### Searching crystals of space group P6_3mc for one with a wanted mean nearest-neighbour distance

I looked for a crystal with a mean nearest-neighbour distance of 1.957 Å, within 0.040 Å, among 14 crystals of space group P6_3mc, working through them one at a time with r2SCAN in VASP.

For every candidate the mean atomic mass was already available, as the table below shows.

| candidate | mean atomic mass (u) |
|---|---|
| YAuGe | 119.50 |
| CaHgSO | 72.18 |
| Zn2SeS | 60.45 |
| Sr2AlInSn2 | 92.41 |
| CuCNO | 26.39 |
| Ga2InSb3 | 103.26 |
| CrN | 33.00 |
| HfSiC2 | 57.65 |
| LuCdGe | 120.00 |
| RbCdI3 | 115.72 |
| AlGa2As3 | 65.20 |
| BaPtO3 | 76.08 |
| Li6ZnS4 | 21.39 |
| K6ZnS4 | 38.93 |

Among crystals of space group P6_3mc, a higher mean atomic mass has mostly gone with a larger mean nearest-neighbour distance in earlier results, which helped decide which candidate to try.

1. The search began with CuCNO, at 1.350 Å.
2. The value fell short, so I went on to CaHgSO, whose mean atomic mass of 72.18 u is higher. It came out at 2.316 Å.
3. On a straight line through the previous two points the target falls at a mean atomic mass of about 55.16 u. Taking the nearest candidate left, HfSiC2 (57.65 u), gave 1.965 Å.

That makes this crystal the one being looked for, and the search stops here.